The question here is at which biaxial strain in its plane the mean nearest-neighbour distance of InBiPBr (single layer) reaches 2.8495 Å, within 0.0020 Å. We answer it with MS2 calculations in GPAW. Only a fixed set of settings is available for runs, namely 0, +1, +2 and +4 %.

We start at 0 % and get 2.8163 Å.

So far the result is too low. The physics helps here: stretching a crystal usually moves its atoms apart. Following that, we go to +1 %, which gives 2.8245 Å.

The last two runs, joined by a straight line, point to about +4.0 %. So we take +4 %, the closest available setting, which gives 2.8506 Å.

The target of 2.8495 Å is met within the tolerance, and the search ends here.